Finding the pressure that gives HfO2 (P4_2/nmc) a chosen lattice parameter c

Calculations with PET-OMAD-S in UPET are used to find the pressure at which HfO2 (P4_2/nmc) has a lattice parameter c of 5.0646 Å. A deviation of up to 0.0060 Å is accepted. Runs can only be done at 0, 2.5, 5, 7.5 and 10 GPa.

A first run at 0 GPa gives 5.1575 Å. So far the result is too high. It is known that pressure usually shortens the lattice parameters. This points to 5 GPa as the next setting, which gives 5.0911 Å. By a linear estimate from the last two runs, the target lies at about 7.0 GPa. The next run uses the nearest setting, 7.5 GPa, and gives 5.0634 Å. This result is close enough to the target, so no further run is needed.